## Finding a given elastic constant C11 among crystals of three elements

Among 14 crystals of three elements, the aim is one with an elastic constant C11 of 145.1 GPa, within 9.0 GPa. Candidates are calculated one after another with PBEsol in VASP 6.6.1.

The volume per atom for each candidate, from earlier calculations:

```
candidate     structure  volume per atom (Å³)
CaZn2O3            P3m1                 13.53
NbGaPt     half-Heusler                 17.94
ZrSiC2           P6_3mc                 13.20
NbTlPt     half-Heusler                 20.33
Ga2AsP              R3m                 21.34
Ta3Al2W3            R32                 16.10
Li2MgCd        P6_3/mmc                 20.77
La2ZnO4          I4/mmm                 13.57
NiCuSb2           P-3m1                 17.88
GaFeCo2         Heusler                 11.19
CaAuSb         P6_3/mmc                 24.79
LiZnP      half-Heusler                 15.24
Na2AlIn           F-43m                 22.38
SiSn3C4           P-43m                 14.33
```

For crystals of three elements, earlier results show a lower elastic constant C11 mostly in those with a larger volume per atom. The search follows this. I started with NbGaPt. Its elastic constant C11 comes out as 251.2 GPa. The result is above the target, so I took Na2AlIn, with a larger volume per atom of 22.38 Å³. It gives 45.0 GPa. A straight line through the last two results puts the target at a volume per atom of about 20.22 Å³. Of those left, NbTlPt comes nearest (20.33 Å³), and it gives 225.9 GPa. The linear estimate from the last two results is a volume per atom of about 21.25 Å³. The closest remaining candidate is Ga2AsP, at 21.34 Å³, giving 149.4 GPa. So this crystal is the one that was wanted, and no further candidates need to be checked.